# On the pressure required for a prescribed lattice parameter c of ZrTiO4 (P-4m2)

At which pressure does the lattice parameter c of ZrTiO4 (P-4m2) attain 5.1784 Å, within a tolerance of 0.0100 Å? This question is addressed by TPSS calculations in VASP. In the present work, only the settings 0, 5, 10 and 20 GPa were accessible to calculation.

The search starts at 20 GPa and returns 4.9564 Å. The current value is too low. As pressure usually shortens the lattice parameters, the appropriate next setting is 10 GPa, for which the calculation returned 5.0446 Å. From a linear estimate through the last two points, the target is expected near -5.2 GPa. We therefore run at 0 GPa, the closest available setting, and obtain 5.1714 Å. This value lies within the tolerance, and the search therefore ends after three runs.